The aim is to find the thickness of a film with (010) faces that brings the electron affinity of AlInAsP (Pm) to 4.90 eV with a tolerance of 0.03 eV. Calculations are carried out at the PBEsol level in VASP. The settings considered here are limited to 6.1, 10.2, 14.3 and 18.4 Å.

Starting at 18.4 Å, we obtain 4.31 eV. Because the first run, performed at the limiting setting, fell short of the target, the search is confined to one side, and 10.2 Å is evaluated next, yielding 4.45 eV.

The direction of the last step was correct but its size too small. Continuing to 6.1 Å gives 4.91 eV. The target is reproduced within the tolerance, and the search terminates at this point.